Finding the strain along [001] under uniaxial stress that gives ZrHfO4 (I4_1/a) a target transverse strain

For ZrHfO4 (I4_1/a), find the strain along [001] under uniaxial stress that gives a transverse strain of 0.127 %, to within 0.030 %. You compute each setting with PBEsol in VASP 6.6.1. Only the settings -2.4, -1.2, +1.2 and +2.4 % are available for runs.

You start at +1.2 % and obtain -0.127 %. So far the result is too low. We know that a crystal that is stretched in one direction usually shrinks across it. This tells us which side to search, and the next run uses -2.4 %, which gives 0.282 %.

A straight line through the two latest points meets the target at roughly -1.0 %. At -1.2 %, the nearest setting, the result is 0.136 %. That meets the target within the tolerance. The search ends here, after three runs.

Here are all the runs so far, listed in the order in which they were done.

```
strain (%)	transverse strain (%)
1.2	-0.127
-2.4	0.282
-1.2	0.136
```